Data for TaGa (Cmmm): Fermi velocity against strain along [010] under uniaxial stress

Calculations with PBE in VASP were used to determine the strain along [010] under uniaxial stress at which the Fermi velocity of TaGa (Cmmm) reaches 5.505 ×10⁵ m/s, within 0.020 ×10⁵ m/s. No settings other than -3, -1.5, 0, +1.5 and +3 % were considered in the calculations.

The value obtained in the first run, at +1.5 %, is 5.369 ×10⁵ m/s. The result lies below the target. To find the direction, a second run is performed at +3 %, which yields 5.196 ×10⁵ m/s.

By a linear estimate from the last two runs, the target lies at about +0.3 %. The run is made at the nearest available setting, 0 %, and gives 5.507 ×10⁵ m/s. The deviation from the target is within the tolerance. The search was therefore closed.